For TiN (rock salt), the pressure that gives a mean nearest-neighbour distance of 2.1051 Å, within 0.0008 Å, is sought here with PET-MAD-S 1.6 in UPET. Calculations can be carried out only at the following settings: 0, 1.5, 3, 4.5 and 6 GPa.

At 0 GPa, the first run gives 2.1207 Å. It is known that pressure usually brings the atoms closer together. With the current value too high, the search moves to 1.5 GPa, and the run returns 2.1166 Å.

Next, a linear estimate through the last two runs gives about 5.7 GPa, so the run is made at 6 GPa, the nearest available. It gives 2.1046 Å. Here the result falls within the tolerance, which concludes the search.